For RuO2 (rutile), the aim is a c-axis Drude plasma energy of 3.63 eV, within 0.01 eV, by adjusting the biaxial strain in the (001) plane. Each run is calculated with PBEsol in the unnamed plane-wave code. Runs could be performed at 0, +1, +2 and +3 % and at no other settings.

The search starts at 0 %, which gives 3.67 eV. The first run, at the extreme end of the available settings, gives a value above the target, so only the settings on one side remain. The next is +2 %, which gives 3.58 eV. A linear estimate from the last two runs puts the target near +0.9 %. The closest setting available is +1 %, which gives 3.64 eV. This lies within the tolerance, and the search ends after three runs.